Finding a crystal with a target shear modulus among crystals that contain hydrogen

Among 10 crystals that contain hydrogen, I look for a shear modulus of 13.24 GPa within 1.00 GPa. Each candidate is calculated in turn with PET-OMAD-S in UPET 0.3.1.

The volume per atom of each candidate is known from earlier calculations and is listed in the table below.

| candidate | volume per atom (Å³) |
|---|---|
| ZnH4SeN2 (P2_1) | 10.896 |
| KNaH2 (P4/mmm) | 18.269 |
| NaH (rock salt) | 13.786 |
| BaH2 (Pnma) | 17.662 |
| Ba2RuH6 (Fm-3m) | 13.963 |
| NaHF2 (R-3m) | 12.113 |
| LuTiH4 (P4/mmm) | 8.398 |
| ZnH4SN2 (P2_1) | 9.916 |
| SrH2 (fluorite) | 16.137 |
| LiH (rock salt) | 7.799 |

Earlier results for crystals that contain hydrogen show that those with a larger volume per atom mostly have a lower shear modulus. I use this trend to guide the choice of the next candidate.

LiH is calculated first and gives 37.60 GPa. Too high. A crystal with a larger volume per atom comes next, namely Ba2RuH6 at 13.963 Å³, which gives 20.00 GPa. A straight line through the last two results puts the target at a volume per atom of about 16.331 Å³. Of the remaining candidates, SrH2 (16.137 Å³) comes closest and gives 22.43 GPa. Contrary to the rule of thumb, SrH2 lies further from the target, which shows that the volume per atom alone does not decide the outcome. Since the value is too high, the next candidate should have a larger volume per atom. I take KNaH2 (18.269 Å³), which yields 13.10 GPa. I therefore take this crystal as the one I was looking for, since its result meets the target within the tolerance. In total I made four runs.